Sought: the biaxial strain in the (0001) plane that gives Y2O3 (P-3m1) a band gap of 4.01 eV, within 0.01 eV. All runs were made with PBEsol in VASP. No settings other than 0, +0.8, +1.6 and +2.4 % were considered in the calculations.

The first run, at 0 %, gives 4.12 eV. A value that was too high was obtained in the first run, which used one of the two extreme settings. The remaining candidates all lay on one side, and +1.6 % was taken next. The result was 4.01 eV. This value lies within the tolerance, so the search was concluded after two runs.